Using PBEsol in SIESTA, we determined the pressure required for the mean nearest-neighbour distance of HgSnPb2 (Cm) to equal 3.096 Å within 0.003 Å. Runs are available at 0, 1.5, 3, 4.5 and 6 GPa and at no other settings.

The search started at 0 GPa, where the value obtained was 3.140 Å. It is known that pressure usually brings the atoms closer together. With the current value too high, the search moved to 1.5 GPa, where the result was 3.133 Å.

The last step moved in the right direction but not far enough, so the next calculation was made further on, at 4.5 GPa. It gave 3.098 Å. The result is within the tolerance, and no further runs were needed. In total the search took three runs.